A target electron affinity among films with (0001) faces

Calculations with r2SCAN in VASP 6.6.1 are used to find which of 10 films with (0001) faces reaches an electron affinity of 3.8 eV, within 0.2 eV. We go through the candidates one by one.

The band gap of each candidate has been calculated before. These results are collected below.

| candidate | crystal structure | film | band gap (eV) |
|---|---|---|---|
| Ga2O3(0001) | R-3c | 11.2 Å | 3.455 |
| Si2Ge2F(0001) | – | 13 Å, H-capped, F at the surface | 0.753 |
| C(0001) | P6_3/mmc | 8.3 Å, H-capped | 3.114 |
| B6P(0001) | R-3m | 7.9 Å | 1.465 |
| SiSn(0001) | P-6m2 | 7.0 Å, H-capped | 0.740 |
| Sc2O3(0001) | P-3m1 | 5.5 Å | 4.453 |
| GeO2(0001) | P3_221 | 7.6 Å | 3.399 |
| SnO2(0001) | P3_221 | 14.6 Å | 2.142 |
| ScInO3(0001) | R-3 | 9.6 Å | 3.468 |
| La2O3(0001) | P-3m1 | 12.1 Å | 4.465 |

Among films with (0001) faces, a larger band gap has mostly gone with a smaller electron affinity in earlier results. This helps us decide which candidate to try.

Our first calculation is for C(0001). The electron affinity is 0.5 eV. The value is below the target. We therefore choose SiSn(0001), which has a smaller band gap of 0.740 eV, and obtain 3.9 eV. This is within the tolerance of the target, so this crystal is the one we were looking for.